Calculations with HSE06@PBE, run in GPAW, are used to locate the biaxial strain in the (0001) plane at which the band gap of K3Sb (P6_3/mmc) comes to 0.999 eV, with a tolerance of 0.005 eV. The crystal structures had been relaxed beforehand with PBEsol. Calculations are available at -1, 0, +1 and +2 % and at no other settings.

The first run, at +2 %, gives 0.909 eV. Since the first run sat at a limit of the range and undershot, the remaining candidates all lie on one side. Of these, +1 % comes next, with a result of 0.958 eV.

A linear estimate from the last two results puts the target near +0.2 %. The closest setting that can be used is 0 %, where the result is 0.997 eV. With this result inside the tolerance, the search stops here, having taken three runs.